At what biaxial strain in its plane is the ionisation energy of TlBr (single layer) equal to 5.68 eV, within 0.01 eV? PBE calculations in VASP give the answer. Runs are possible only at the following settings: 0, +0.8, +1.6 and +3.2 %.

The search starts at 0 %, with a result of 5.43 eV. Starting at the extreme setting left a value that is too low. Every remaining setting lies on one side. The next run uses +1.6 % and gives 5.56 eV.

The last two results, joined by a straight line, hit the target at about +3.08 %. A run at +3.2 %, the nearest setting, gives 5.68 eV. The result lies within the tolerance, so no further run is needed.